The goal is to find, among 12 films that contain nickel, a crystal whose ionisation energy is 7.79 eV to within 0.20 eV. The ionisation energy was computed with PBE in CP2K 2026.2, candidate by candidate. Before these calculations, the structures had been relaxed with PBEsol, which is another method.

Earlier calculations give the following band gap for the candidates:

| candidate | crystal structure | film | band gap (eV) |
|---|---|---|---|
| TiNiO3(0001) | R-3 | 9.0 Å | 0.82 |
| Rb2NiF6(110) | Fm-3m | 11.9 Å | 1.55 |
| Hf2NiPtGe2(11-20) | R3m | 4.2 Å | 0.26 |
| CsRbNiF6(110) | F-43m | 9.2 Å | 1.58 |
| Mg3Zn5Ni2O10(11-20) | – | 8 Å, Ni at the surface | 0.31 |
| LuNiSb(110) | half-Heusler | 4.4 Å | 0.17 |
| HfNiSi(110) | half-Heusler | 4.0 Å | 0.20 |
| K4NiPtH4(110) | P4/mmm | 11.4 Å | 0.23 |
| LuScNi2Sb2(11-20) | R3m | 4.3 Å | 0.32 |
| BaTiNi2Sb2(11-20) | R3m | 4.3 Å | 0.37 |
| Cs2NiO2(110) | I4/mmm | 12.3 Å | 1.16 |
| Mg3NiC4(010) | Immm | 4.3 Å | 0.63 |

Looking at earlier results for films that contain nickel, those with a larger band gap tend to have a higher ionisation energy. I used that to pick candidates. Starting with TiNiO3(0001), the calculated ionisation energy is 7.27 eV. That's too low, so next is a crystal with a larger band gap: Rb2NiF6(110), at 1.55 eV. It gives 7.79 eV. This one meets the target of 7.79 eV, so the search ends here after two runs.